The aim is to identify which of 9 tin-doped crystals has a maximum gap near the Fermi level of 3.14 eV, within 0.10 eV. The maximum gap near the Fermi level is calculated for one candidate at a time with PBEsol in the unnamed code.

The distance to the site's neighbours of each candidate is known from earlier calculations and is listed below.

| candidate | crystal structure | defect | mean distance to neighbours (Å) |
|---|---|---|---|
| AlAgS2 | P3m1 | Sn-doped, cell of 36 atoms | 2.63 |
| GaInN2 | P-4m2 | Sn-doped, −0.5% biaxial strain in the (001) plane, cell of 32 atoms | 2.08 |
| TiZnO3 | R-3 | Sn-doped, cell of 40 atoms | 2.07 |
| Mg2GeO4 | spinel | Sn-doped, cell of 56 atoms | 1.96 |
| AlBO3 | R-3c | Sn-doped, cell of 40 atoms | 2.19 |
| Al2InP3 | P3m1 | Sn-doped, −2.4% biaxial strain in the (0001) plane, cell of 24 atoms | 2.50 |
| Al5Ga3AsP7 | R3m | Sn-doped, cell of 48 atoms | 2.53 |
| Sb4Te2SeS3 | – | Sn-doped, sheet, cell of 40 atoms | 2.89 |
| ZrO2 | P4_2/nmc | Sn-doped, cell of 48 atoms | 2.01 |

Earlier results for tin-doped crystals show that those with a larger distance to the site's neighbours mostly have a smaller maximum gap near the Fermi level. This is used to guide the choice of candidates.

The search begins with Sn-doped Al5Ga3AsP7, giving 1.12 eV. To bring the value up, the next pick had a smaller distance to the site's neighbours. It was Sn-doped TiZnO3, whose distance to the site's neighbours was 2.07 Å, and the result was 3.09 eV. The value falls within the tolerance, so the search was stopped at this crystal.